Which of 12 crystals that contain silicon has a band gap of 1.227 eV, within 0.300 eV? The band gap is calculated for one candidate at a time, with r2SCANh in VASP 6.6.1. The crystal structures had been relaxed with PBEsol before these calculations. The table below gives the known mean atomic mass of every candidate.

| candidate | structure | mean atomic mass (u) |
|---|---|---|
| SiO2 | P3_221 | 20 |
| TiSiO4 | Cmcm | 23 |
| Si2GeO6 | C2 | 25 |
| SiO2 | P4_2/mnm | 20 |
| SiGe3 | Pmn2_1 | 61 |
| TiPtSi | half-Heusler | 90 |
| ScInSi2O7 | C2 | 30 |
| Si5Ge3 | P-43m | 45 |
| Si2CO6 | C222 | 18 |
| Mg4SiGeSn2N8 | P1 | 34 |
| ScInSi2O7 | C2/c | 30 |
| Si2Ge | Imm2 | 43 |

Among crystals that contain silicon, a higher mean atomic mass mostly goes with a smaller band gap, according to earlier results. The search made use of this.

ScInSi2O7 (C2) is calculated first. Its band gap comes out as 5.217 eV. This lies above the target. A higher mean atomic mass is needed. SiGe3 has 61 u and gives 0.833 eV. The result is too low. The next crystal, Si5Ge3, has a lower mean atomic mass of 45 u. It yields 1.141 eV. This is the crystal that was looked for. No further crystals were checked.